The question for Ni3Si (Cu3Au type) is at which strain along [110] under uniaxial stress its density reaches 8.26 g/cm³, within 0.01 g/cm³. We are answering it with PBEsol calculations in the unnamed plane-wave code. We can carry out the calculations at -2.4, -1.6, -0.8 and 0 %, and at no other settings.

The first run, at 0 %, gives 8.18 g/cm³. Our current value is too low, and stretching a crystal usually lowers its density. That tells us which side to search, so the next setting was -0.8 %, giving 8.21 g/cm³. From the last two points, a straight line hits the target at roughly -2.13 %. The closest setting on offer is -2.4 %, with a result of 8.27 g/cm³. We are now within the tolerance of the target, so no further runs are needed. In total the search took three runs.

All runs from this round are collected below, oldest first.

| strain (%) | density (g/cm³) |
|---|---|
| 0 | 8.18 |
| -0.8 | 8.21 |
| -2.4 | 8.27 |